## A prescribed in-plane stress for ZrTi6N7 (C2/m) and the biaxial strain in the (001) plane required to reach it

Calculations with PET-OMAD-S, performed with UPET, are used to establish at which biaxial strain in the (001) plane the in-plane stress of ZrTi6N7 (C2/m) comes to -8.4 GPa within 0.7 GPa. The settings open to calculation are restricted to -1.6, -0.8, +0.8 and +1.6 %.

The starting point is +1.6 %, for which 7.0 GPa is found. The value obtained so far is too high. Since more stretching needs more tensile stress, the next run is made at -0.8 %, which gives -3.9 GPa. A straight line through the last two runs reaches the target at about -1.79 %. The nearest available setting is -1.6 %, which gives -7.9 GPa. The deviation from the target of -8.4 GPa is within the tolerance, so the search stops here, after three runs in all.